### How to set the share of Ag replaced by Mg so that Ag3Sb (Pmm2) reaches a chosen lattice parameter c

At what share of Ag replaced by Mg does Ag3Sb (Pmm2) reach a lattice parameter c of 5.08 Å, to within 0.01 Å? Calculations with PBEsol in VASP 6.6.1 can settle this. The settings available are 0, 4.17, 8.33 and 16.67 %. No other values can be run.

The run at 16.67 % is the starting point, and it yields 5.23 Å. Too high on the first try, and that try was already at one end of the range. So the remaining candidates all lie on one side, and the next run uses 8.33 %, giving 5.11 Å. That step went the right way but not far enough, so the next run is further on, at 4.17 %. It gives 5.08 Å. That meets the target within the tolerance, and the search ends here.